Which of 16 crystals that contain aluminium has a minimum direct gap of 2.854 eV, within 0.200 eV? I calculated the minimum direct gap for one candidate at a time, using PBE+D3(BJ) in CP2K 2026.2.

Previous calculations provide the volume per atom for all candidates, as follows:

| candidate | volume per atom (Å³) |
|---|---|
| Al4SbAs2P (Cm) | 23.604 |
| Al4SbAs3 (Pmm2) | 24.299 |
| AlGa2InS6 (R3) | 18.787 |
| Al2S3 (Cc) | 20.717 |
| AlBAsN (R3m) | 12.352 |
| NaAlH4 (I4_1/a) | 10.813 |
| Al5SbAs4 (I-4m2) | 24.017 |
| LaAlS3 (I-4m2) | 25.507 |
| Al2O3 (Ia-3) | 8.855 |
| AlB3N4 (Imm2) | 10.201 |
| Al2InAs3 (P3m1) | 24.768 |
| AlGa2N3 (P6_3mc) | 11.246 |
| AlAgSe2 (I-42d) | 24.452 |
| AlB3As4 (P-6m2) | 19.844 |
| AlP (R-3m) | 20.831 |
| AlSbO4 (P3_221) | 14.847 |

For crystals that contain aluminium, earlier results show a smaller minimum direct gap mostly in those with a larger volume per atom. The search follows this.

The search begins with AlP, whose minimum direct gap is 0.717 eV. Too low. I moved to a smaller volume per atom with AlBAsN (12.352 Å³), which gives 0.728 eV. The result is below the target, so I took AlB3N4, with a smaller volume per atom of 10.201 Å³. It gives 2.830 eV. This is the crystal I was looking for, so the search ends here.